Among 11 crystals that contain indium, which one reaches a band gap of 0.20 eV, within 0.05 eV? We calculate the band gap with r2SCAN+D3(BJ) in the unnamed code, candidate by candidate. The crystal structures were relaxed beforehand with PBEsol.

The candidates and their known mean atomic mass:

<table>
<tr><th>candidate</th><th>structure</th><th>mean atomic mass (u)</th></tr>
<tr><td>Al3Ga4InAs8</td><td>Pm</td><td>67.13</td></tr>
<tr><td>Al3InSb2As2</td><td>C2</td><td>73.64</td></tr>
<tr><td>ScAl2InO6</td><td>P2_1/c</td><td>30.97</td></tr>
<tr><td>Sc3InN4</td><td>R-3m</td><td>38.21</td></tr>
<tr><td>Al3InAs2N2</td><td>C2</td><td>46.70</td></tr>
<tr><td>Ga2In3As2P3</td><td>R3m</td><td>72.67</td></tr>
<tr><td>GaIn3N4</td><td>Cm</td><td>58.78</td></tr>
<tr><td>Al3Ga4InSb4As4</td><td>Pm</td><td>78.84</td></tr>
<tr><td>GaIn3As4</td><td>Cm</td><td>89.23</td></tr>
<tr><td>AlIn4As3P2</td><td>I-4m2</td><td>77.30</td></tr>
<tr><td>GaIn3P4</td><td>Cm</td><td>67.26</td></tr>
</table>

Among crystals that contain indium, a higher mean atomic mass mostly goes with a smaller band gap. Earlier results show this. It guides which candidate to try next. Starting with ScAl2InO6, we obtain 3.29 eV. We are above the target. We pick a crystal with a higher mean atomic mass. That is GaIn3As4, with 89.23 u, and it gives 0.17 eV. The target was 0.20 eV. This crystal meets it, so the search stops here.